### Finding the strain along [0001] under uniaxial stress that gives AlBN2 (R3m) a chosen mean nearest-neighbour distance

For AlBN2 (R3m) we are looking for the strain along [0001] under uniaxial stress that gives a mean nearest-neighbour distance of 1.6374 Å, with a tolerance of 0.0005 Å. The calculations use PBEsol in Quantum ESPRESSO 7.5. The list of possible settings is short: -1, -0.5, 0, +0.5 and +1 %. Nothing outside that list can be run.

At 0 %, our first calculation comes out at 1.6420 Å. The value so far is too high. We know that stretching a crystal usually moves its atoms apart, so the next setting should be on the side this points to. That is -0.5 %, and it gives 1.6396 Å. From the last two runs, a linear estimate says about -0.96 %. We go to -1 %, as close as we can get, and the result is 1.6372 Å. This is close enough to 1.6374 Å, and we can stop after three runs.